Matching a required band gap within crystals of three elements

Among 14 crystals of three elements, one with a band gap of 1.297 eV (tolerance 0.100 eV) is sought. The band gap is calculated candidate by candidate using HSE06@PBE in GPAW. The crystal structures were relaxed beforehand with PBEsol. The table below gives the known mean atomic mass of every candidate.

| candidate | mean atomic mass (u) |
|---|---|
| SrMgO4 (P2_1/c) | 29.3 |
| Mg2Te3O8 (C2/c) | 43.0 |
| AlIn3S6 (R3) | 56.4 |
| Al7GaN8 (Cm) | 23.2 |
| CaMg2Bi2 (P-3m1) | 101.3 |
| CaCd5O6 (P-62m) | 58.2 |
| K2SnBr6 (Fm-3m) | 75.1 |
| PbIF (P4/nmm) | 117.7 |
| Zn3BeO4 (I-42m) | 33.6 |
| Y2CdSe4 (spinel) | 86.6 |
| Ba2SeS3 (P1) | 75.0 |
| CaSnN2 (R-3m) | 46.7 |
| LiGaS2 (Pca2_1) | 35.2 |
| LiNbO3 (Amm2) | 29.6 |

Among crystals of three elements, a higher mean atomic mass has mostly gone with a smaller band gap in earlier results. The search uses this to pick the next candidate. K2SnBr6 is tried first and gives 2.124 eV. The result exceeds the target, so a crystal with a higher mean atomic mass is needed. Y2CdSe4, with 86.6 u, gives 1.476 eV. As the result is too high, the search moves to a higher mean atomic mass, choosing CaMg2Bi2 (101.3 u). This gives 1.168 eV. The search ended without a match. Going by the results so far and the rule that guided the search, the wanted crystal should have a mean atomic mass between 86.6 u and 101.3 u, but none of the untried candidates falls within that range. The closest result was that of CaMg2Bi2, at 1.168 eV.